The aim was to find the biaxial strain in the (001) plane at which the volume per atom of Al6GaSb7 (I-4m2) came to 29.53 Å³, within 0.02 Å³. The runs used PBEsol in VASP 6.6.1. Only a fixed set of settings was available for the simulations: -0.5, 0, +0.5 and +1 %.

Starting at 0 %, the calculation returned 29.24 Å³.

With the current value too low, the search drew on a basic fact: stretching a crystal usually gives it more volume. Following it, the next run was made at +1 % and gave 29.53 Å³. This matched 29.53 Å³ closely enough, and the search was complete.